## Search for a target shear modulus among crystals of space group R-3m

Which of 9 crystals of space group R-3m has a shear modulus of 30 GPa, within 1 GPa? To answer this, the shear modulus is calculated for one candidate at a time with PBEsol in SIESTA 5.4.2. Known from earlier calculations, the volume per atom of the candidates is as follows.

| candidate | volume per atom (Å³) |
|---|---|
| Sc2In3N5 | 12.18 |
| Ca2PI | 28.68 |
| CdSnAs2 | 22.79 |
| ZnPbS2 | 20.48 |
| InP | 25.96 |
| SrSi2 | 24.40 |
| AlP | 21.23 |
| Ba2PI | 38.87 |
| GaP | 20.62 |

For crystals of space group R-3m, earlier results indicate that the shear modulus is mostly lower where the volume per atom is larger. This trend guides the choice.

The first candidate is ZnPbS2, with a calculated shear modulus of 32 GPa.

The value is above the target. Moving to a larger volume per atom, the search turns to GaP (20.62 Å³), which gives 50 GPa.

The rule of thumb fails for GaP, whose result moved away from the target, indicating that the volume per atom does not account for everything. More candidates follow. Because the last result is too high, InP is chosen next for its larger volume per atom, 25.96 Å³. It yields 31 GPa.

This crystal is therefore the one sought, and the search ends.